## Matching a net spin moment per atom within films with (010) faces

Among 8 films with (010) faces, one with a net spin moment per atom of 0.84 μB (tolerance 0.05 μB) is wanted. Candidates are calculated singly with r2SCAN in VASP. All calculations start from structures relaxed with PBE. Known values of density of states near the Fermi level from earlier calculations are collected here for all candidates.

| candidate | crystal structure | film | DOS within 0.2 eV of the Fermi level (states/eV per atom) |
|---|---|---|---|
| Cr2AsP(010) | – | 7 Å, P at the surface | 0.4 |
| ZrVW2Si4(010) | – | 10 Å, V at the surface | 0.5 |
| TiVO4(010) | Cmmm | 9.9 Å | 0.3 |
| VNi2(010) | Immm | 5.3 Å | 1.1 |
| CoAuSe4(010) | P2_1/c | 12.0 Å | 0.4 |
| NbMnP(010) | Pnma | 5.4 Å | 0.7 |
| ZrTiCrN3(010) | Imm2 | 6.6 Å | 0.3 |
| Fe3CoNi2(010) | C2/m | 7.2 Å | 0.9 |

The choice of candidate follows a trend seen in earlier results for films with (010) faces: a higher density of states near the Fermi level mostly comes with a larger net spin moment per atom.

1. Starting with TiVO4(010), we obtain a net spin moment per atom of 0.17 μB.
2. Below the target, so the search turns to a higher density of states near the Fermi level. NbMnP(010), at 0.7 states/eV per atom, yields 0.99 μB.
3. Too high. The next candidate, ZrVW2Si4(010), has a lower density of states near the Fermi level of 0.5 states/eV per atom and gives 0.53 μB.

The search ends here without a match. The results so far and the search rule put the wanted crystal at a density of states near the Fermi level between 0.5 states/eV per atom and 0.7 states/eV per atom, but none of the untried candidates falls in that range. The closest result was that of NbMnP(010), at 0.99 μB.